### Searching films that contain sulfur for a chosen ionisation energy

We have 13 films that contain sulfur and want one with an ionisation energy of 5.73 eV, give or take 0.07 eV. Each candidate gets its own PBEsol calculation in VASP 6.6.1. From earlier calculations, the band gap of each candidate is known. The values are as follows.

\begin{tabular}{lrrr}
\hline
candidate & crystal structure & film & band gap (eV) \\
\hline
MgZn3Se2S2(11-20) & P3m1 & 7.8 Å & 2.41 \\
Li3PS4(100) & I-42m & 8.3 Å & 2.05 \\
Ga2SeS2(010) & Cc & 13.1 Å & 1.43 \\
Mg3Se2S(010) & Cmc2\_1 & 3.6 Å & 3.24 \\
MgPbSeS(11-20) & R3m & 8.0 Å & 1.73 \\
Pb5TeSe2S2(100) & I4mm & 4.3 Å & 1.49 \\
GaInS3(10-10) & R32 & 7.4 Å & 1.44 \\
Pb5Se4S(110) & I4/mmm & 12.1 Å & 0.84 \\
Al2GaInS6(010) & Cm & 5.5 Å & 1.86 \\
Cu2S(001) & P4\_32\_12 & 13.0 Å & 0.94 \\
La5Bi5S2O18(001) & – & 10 Å, S at the surface & 0.29 \\
Si2SO3(0001) & – & 7 Å, S at the surface & 2.86 \\
ZnCdSeS(010) & Pmc2\_1 & 21.1 Å & 1.22 \\
\hline
\end{tabular}

Earlier results for films that contain sulfur show that those with a larger band gap mostly have a higher ionisation energy as well. This trend guides the choice of candidates.

For Pb5Se4S(110), the first candidate, the calculation returns 4.44 eV. Since the value lies below the target, we choose MgZn3Se2S2(11-20) for its larger band gap, 2.41 eV. Its result is 5.97 eV. A straight line through the last two results puts the target at a band gap of about 2.16 eV. Of the remaining candidates, Li3PS4(100) comes nearest with 2.05 eV, and it gives 5.75 eV. With that, the search finds its crystal and ends.